Using PET-OMAD-S in UPET 0.3.1, we calculate the transverse speed of sound of 13 crystals that contain nitrogen one by one until one reaches 4.0 km/s within 0.1 km/s. Earlier calculations give the following volume per atom for the candidates:

| candidate | structure | volume per atom (Å³) |
|---|---|---|
| TaVN | P3m1 | 11.74 |
| AlGa4In3N8 | Pm | 12.76 |
| AlGaIn2N4 | Pm | 13.17 |
| Al2In3Sb3N2 | Imm2 | 22.72 |
| ZnAl2SnN4 | Pm | 11.92 |
| AlIn2As2N | Cm | 21.35 |
| Hf2Nb2CN3 | P4mm | 11.14 |
| TiGaN2 | P4/mmm | 9.46 |
| Hf3Nb2CN4 | R-3m | 11.18 |
| Zr2Ti2CN3 | R3m | 10.74 |
| HfW2Mo3N6 | P-3m1 | 10.13 |
| YGa4InN6 | Cm | 12.98 |
| YScAl2N4 | P2/m | 10.51 |

In earlier results for crystals that contain nitrogen, the transverse speed of sound is mostly lower where the volume per atom is larger. This is used to pick candidates. The first calculation, for Al2In3Sb3N2, gives 1.7 km/s. The result is below the target, so the next candidate has a smaller volume per atom. AlGa4In3N8, at 12.76 Å³, gives 3.5 km/s. A linear estimate from the last two results places the target near a volume per atom of 9.99 Å³. The closest remaining candidate is HfW2Mo3N6, at 10.13 Å³, which gives 4.0 km/s. With the target, 4.0 km/s, met, this is the crystal sought. The search ends after three runs.